Finding the pressure at which K4ZnAs2 (R-3m) reaches a target lattice parameter c

The question addressed here is the pressure needed for the lattice parameter c of K4ZnAs2 (R-3m) to reach 27.02 Å within 0.03 Å. It is answered by SevenNet-0 calculations run in SevenNet. Calculations are available only at 0, 0.5, 1 and 1.5 GPa.

At 0 GPa, the starting point, the value is 27.27 Å. It is known that pressure usually shortens the lattice parameters. Given a result that is too high, the search continued with 0.5 GPa, which gave 27.01 Å. At 0.5 GPa, the value is 27.01 Å, within the tolerance of the target. This completes the search after two runs. Interpolation between the runs places the exact value of 27.02 Å at about 0.481 GPa.